### SiO2 (P3_121): choosing the pressure to obtain a given mean nearest-neighbour distance

Calculations with Quantum ESPRESSO 7.5, using PBE, are employed to determine the pressure at which the mean nearest-neighbour distance of SiO2 (P3_121) equals 1.6227 Å to within 0.0007 Å. Calculations are, however, available only at 0, 3, 6 and 12 GPa, so the answer must be drawn from these settings alone.

The first run, at 0 GPa, gives 1.6263 Å.

Because pressure usually brings the atoms closer together, a value that is too high indicates which side of the range to explore. The next run, at 6 GPa, yields 1.6194 Å.

A straight line through the last two runs reaches the target at about 3.1 GPa. The nearest available setting is 3 GPa, which gives 1.6228 Å.

The result lies within the tolerance, so no further runs are needed.